# Which biaxial strain in the (001) plane gives Mg5ZnO6 (Cmmm) the maximum zone-centre phonon frequency without LO shift we want?

The goal is to find the biaxial strain in the (001) plane that brings the maximum zone-centre phonon frequency without LO shift of Mg5ZnO6 (Cmmm) to 574.2 cm⁻¹, with a tolerance of 1.0 cm⁻¹. Each run is a PBEsol calculation in VASP. You can only run the calculation at the following settings: -1, -0.5, 0, +0.5 and +1 %.

The calculation at 0 % comes out at 561.9 cm⁻¹. Too low so far. Since one run says nothing about the direction, we add a run at +0.5 %. It gives 556.4 cm⁻¹. The linear estimate from the last two runs is about -1.12 %. Of the available settings, -1 % is nearest. It gives 574.0 cm⁻¹. This lies within the tolerance of the target, so no further runs are needed.